Calculations with PBEsol in VASP are used to determine the biaxial strain in its plane at which the film height of ZrNbTe2S2 (single layer) equals 3.968 Å, within 0.007 Å. Runs can be performed at -2.4, -1.2, 0, +1.2 and +2.4 %, and at no other setting.

Starting at 0 %, the calculation returns 3.894 Å. Being too low, and with the direction not yet known from one run, the result calls for a second run at −1.2 %. This gives 3.929 Å. A straight line through the last two runs reaches the target at about −2.5 %. The nearest available setting is −2.4 %, which gives 3.964 Å. This meets the target within the tolerance. In total, three runs were needed.